Here is the search for a band gap of 1.958 eV, within 0.200 eV, among 10 crystals of space group Cc. The band gap was calculated for one candidate at a time, with HSEsol in VASP. These calculations start from structures relaxed earlier with PBEsol. Here are the candidates with their mean atomic mass, which we already know:

```
candidate  mean atomic mass (u)
Mg2SiGeO6                 24.53
GaIn2As3                  87.35
Al2AsP                    39.96
AlGa3Sb4                  90.40
LaYBe2O5                  36.20
BiSbSe3                  113.53
InSbSe3                   94.70
Li2MnO2F                  19.97
YSbSe3                    89.52
ScSbSe3                   80.73
```

I chose candidates with one trend in mind: in earlier results for crystals of space group Cc, those with a higher mean atomic mass tend to have a smaller band gap. The search began with AlGa3Sb4, giving 0.957 eV. The value falls short, which calls for a lower mean atomic mass. ScSbSe3, with 80.73 u, gave 0.706 eV. So ScSbSe3 broke the rule of thumb by moving away from the target, and the mean atomic mass isn't all that matters. The search carries on from here. Being below the target, this pointed towards a lower mean atomic mass, so I took Al2AsP next, with a mean atomic mass of 39.96 u, and got 2.061 eV. This crystal fits the target, so no further candidates needed checking.